Looking among crystals of three elements for one with a given density

Among 12 crystals of three elements, I looked for one with a density of 3.408 g/cm³ (within 0.200 g/cm³), calculating the candidates one after another with PET-MAD-S 1.6+D3(BJ) in UPET. For all candidates the mean atomic mass is known in advance, as shown in the following table.

<table>
<tr><th>candidate</th><th>mean atomic mass (u)</th></tr>
<tr><td>LuYCl6 (C2)</td><td>60</td></tr>
<tr><td>AlBAs2 (R3m)</td><td>47</td></tr>
<tr><td>HgZnTe2 (P-4m2)</td><td>130</td></tr>
<tr><td>AlAsS4 (I-4)</td><td>38</td></tr>
<tr><td>BaCu2O2 (I4_1/amd)</td><td>59</td></tr>
<tr><td>Ba3CaH8 (Pm-3m)</td><td>38</td></tr>
<tr><td>In3AsP2 (Imm2)</td><td>80</td></tr>
<tr><td>TiSnS4 (P3m1)</td><td>49</td></tr>
<tr><td>WTeS (P-3m1)</td><td>114</td></tr>
<tr><td>MgIBr (P3m1)</td><td>77</td></tr>
<tr><td>WMoO4 (P-3m1)</td><td>57</td></tr>
<tr><td>Hg4TeSe3 (P-43m)</td><td>146</td></tr>
</table>

In earlier results for crystals of three elements, those with a higher mean atomic mass have mostly had a higher density as well, and this guides the choice here. Starting with MgIBr, the calculation gives 4.255 g/cm³. As the result lies above the target, the search continues with LuYCl6, where the mean atomic mass is lower at 60 u, and obtains 3.357 g/cm³. This crystal fits the requirement, so no further candidates need to be checked.